Finding the right biaxial strain in its plane for a target band gap of Ga4Se3S (single layer)

The question here: at what biaxial strain in its plane does the band gap of Ga4Se3S (single layer) reach 1.96 eV, within 0.02 eV? We answer it with PBEsol calculations in VASP. Keep in mind that the runs are limited to -1, -0.5, 0, +0.5 and +1 %.

We start at 0 % and get 2.14 eV. That is too high, and one run cannot tell us which way to go, so we try +0.5 % next. It gives 2.03 eV. Going by a straight line through the two latest runs, the target sits at about +0.82 %. We run at +1 % and obtain 1.92 eV. The target of 1.96 eV lies between the results for +0.5 % and +1 %, but neither is within the tolerance. The closest is +1 %, with 1.92 eV. A straight line between the two results would reach the target at about +0.82 %.

The table below lists all the runs described above, in the order they were made.

| strain (%) | band gap (eV) |
|---|---|
| 0 | 2.14 |
| 0.5 | 2.03 |
| 1 | 1.92 |